## On the choice of thickness of a film with (11-20) faces for a given density of states near the Fermi level of NbN (WC type)

The aim is to find the thickness of a film with (11-20) faces at which the density of states near the Fermi level of NbN (WC type) reaches 0.915 states/eV per atom, within 0.020 states/eV per atom. This is determined by a series of PBEsol calculations in VASP. The calculations were performed on structures that had been relaxed with PBE beforehand. Within this study, a crystal can be evaluated at 4.4, 5.9, 7.4 and 8.9 Å only.

The initial setting is 7.4 Å. This gives 0.560 states/eV per atom.

The value is too low. Since one run alone does not indicate the direction, a further calculation is performed at 4.4 Å. It yields 0.927 states/eV per atom. The target of 0.915 states/eV per atom is thereby met within the tolerance, and the search stops here.